**Search among crystals of space group F-43m for a specified transverse speed of sound**

This memo reports a search among 8 crystals of space group F-43m for one with a transverse speed of sound of 2.93 km/s, to within 0.08 km/s. Candidates are calculated one after another with r2SCAN using the unnamed plane-wave code. Already available for all candidates is the mean atomic mass, shown below.

```
candidate   mean atomic mass (u)
Si7Ge8Sn                    56.0
LiInCo4Se8                  70.7
BaCaAlRuO6                  40.1
TiSiO4                      23.3
HfMnIrGe                   124.6
ReTeS                      115.3
CsLiWO4                     55.4
SiGeO4                      27.5
```

Among crystals of space group F-43m, a higher mean atomic mass has mostly gone with a lower transverse speed of sound in earlier results, and the search uses this as a guide.

A first calculation for SiGeO4 returns 4.24 km/s.

With the result too high, the search moves to LiInCo4Se8, whose mean atomic mass is 70.7 u, a higher value. It yields 2.47 km/s.

Linear estimate from the last two results: a mean atomic mass of about 59.5 u. The closest candidate left is Si7Ge8Sn, at 56.0 u, which yields 3.74 km/s.

Search status: closed without a match. Based on the results so far and the rule guiding the search, the wanted crystal should have a mean atomic mass between 56.0 u and 70.7 u. None of the untried candidates falls in that range. The closest result was that of LiInCo4Se8, at 2.47 km/s.